Among crystals of space group Cm: which crystal has the longitudinal speed of sound we need

Which of 8 crystals of space group Cm has a longitudinal speed of sound of 6.634 km/s, within 0.090 km/s? We calculate the longitudinal speed of sound with PET-MAD-S 1.6 in UPET, one candidate at a time. For each candidate we already know the mean atomic mass. The table lists it.

| candidate | mean atomic mass (u) |
|---|---|
| Zr3HfSi4C8 | 41.3 |
| Al2GaSbN2 | 45.6 |
| Mg3ZnCd2Se3S3 | 58.0 |
| AlGaInAs3 | 72.7 |
| TaNbMo3 | 112.3 |
| AlIn4Sb3As2 | 100.1 |
| Zn4TeSe3 | 78.3 |
| Si7Ge4Sn | 50.5 |

To choose, we use what earlier results show for crystals of space group Cm. Those with a higher mean atomic mass mostly have a lower longitudinal speed of sound.

1. Our first calculation is for TaNbMo3. It gives 4.943 km/s.
2. That is too low. So next we pick a crystal with a lower mean atomic mass: AlGaInAs3, at 72.7 u. It gives 4.725 km/s.
3. For AlGaInAs3, the value went the wrong way. The rule of thumb did not hold here. The mean atomic mass is only part of the story, so we continue. We are below the target. So we look for a lower mean atomic mass. Zr3HfSi4C8, at 41.3 u, gives 6.631 km/s.

The search is over after three runs: this crystal is the one we were looking for.